We want the band gap of SiGe2P3 (single layer) to come to 2.39 eV, give or take 0.03 eV, and we look for the biaxial strain in its plane that does this. Each run is a GLLB-SC calculation in GPAW 26.7.0. The crystal structures were relaxed beforehand with a different method, PBE. Only 0, +1.5, +3 and +4.5 % can be chosen as settings for a run.

The starting run at 0 % comes out at 2.76 eV. The first run used a setting at one end of the range, and its value came out too high. That leaves only settings on one side, so the next run uses +1.5 %, which gives 2.65 eV. Drawing a straight line through the last two points, we expect the target at about +5.0 %. At +4.5 %, the nearest setting we can use, the result is 2.13 eV. A linear estimate from the last two runs puts the target near +3.0 %. We run at +3 %, the closest available setting, and get 2.39 eV. With this, we are within the tolerance of the target, and no further runs are needed.